## Selection of a crystal from crystals that contain hafnium by its band gap

A crystal with a band gap of 3.974 eV, to within 0.200 eV, is to be found among 8 crystals that contain hafnium. Each candidate is calculated in turn with TPSS in VASP. The crystal structures had been relaxed with PBE before these calculations. Known values of the mean atomic mass for the candidates are given in the following table.

| candidate | structure | mean atomic mass (u) |
|---|---|---|
| Hf6SiSnO16 | C2/m | 61.40 |
| HfO2 | rutile | 70.16 |
| Hf2GeO6 | Immm | 58.40 |
| HfSiO4 | P2_1 | 45.10 |
| HfGeN2O | Cc | 59.03 |
| Zr3Hf2S10 | I4/mmm | 63.42 |
| ZrHf3V2Re6 | P3m1 | 153.82 |
| Sr2HfSnO6 | Fm-3m | 56.84 |

Earlier results for crystals that contain hafnium show that those with a higher mean atomic mass mostly have a smaller band gap. This was used to guide the choice of candidates.

HfSiO4 is calculated first. A band gap of 5.086 eV is obtained. With the result too high, Zr3Hf2S10 is taken next, as its mean atomic mass of 63.42 u is higher. It gives 0.000 eV. The straight line through the two latest results indicates a mean atomic mass of about 49.11 u. Among those left, Sr2HfSnO6, at 56.84 u, is nearest. It yields 3.877 eV. The target 3.974 eV is thereby met, so this crystal was taken as the one looked for.